Finding the biaxial strain in the (001) plane that gives Si (diamond) a target band gap

The goal is a band gap of 0.76 eV, within 0.02 eV, for Si (diamond), and the setting we vary is the biaxial strain in the (001) plane. All runs use G0W0@PBE in VASP 6.6.1. The geometries were taken from an earlier relaxation with PBEsol. Because runs can only be done at -3.6, -2.4, -1.2 and 0 %, the question has to be settled at one of these settings.

At 0 %, the first calculation yields 1.06 eV. The first run used the setting at the very end of the range, and its result came out too high. That leaves only the settings on one side of it, so the next run used -2.4 %, which gave 0.77 eV. This lies within the tolerance of the target, so the search ends here, after two runs.